Calculations with rev-vdW-DF2 in CP2K were run on 10 crystals that contain cadmium, one at a time, to find one whose volume per atom reached 20.567 Å³ within 0.800 Å³.

The table gives the known mean atomic mass of every candidate.

| candidate | mean atomic mass (u) |
|---|---|
| Li2CdIr (F-43m) | 79.63 |
| Cd2Hg2SeS3 (P3m1) | 100.14 |
| TaGaCd2Bi4 (Pmm2) | 163.93 |
| CdHg4S5 (I-4m2) | 107.51 |
| CdS (rock salt) | 72.23 |
| ZnCdTeSe (Pmm2) | 96.09 |
| AlCd2Ag (F-43m) | 89.92 |
| CdI2 (R-3m) | 122.07 |
| Cd4AsPCl2 (P1) | 78.30 |
| CdF2 (fluorite) | 50.14 |

Among crystals that contain cadmium, a higher mean atomic mass had mostly gone with a larger volume per atom in earlier results. The search was steered by this.

Run 1 was on CdHg4S5. The volume per atom came to 26.657 Å³. To bring the value down toward the target, a lower mean atomic mass was tried: Li2CdIr, at 79.63 u, which gave 15.629 Å³. Linear estimate from the last two results: target at a mean atomic mass of about 92.11 u. Closest remaining candidate was AlCd2Ag (89.92 u). Result: 20.039 Å³. That matched the target of 20.567 Å³ within the tolerance, and the search among crystals stopped here.